At which biaxial strain in the (001) plane does the in-plane stress of Hf6CoNi3Si6 (Cm) reach −5.77 GPa, within 0.50 GPa? We answer this with PBEsol calculations in VASP. The choice is limited to -1.5, -0.75, +0.75 and +1.5 %, the only settings at which runs can be made.

We start at −0.75 % and get −2.69 GPa. So far the result is too high. We know that more stretching needs more tensile stress, so we move to −1.5 % and get −5.47 GPa. This meets the target within the tolerance, and the search ends.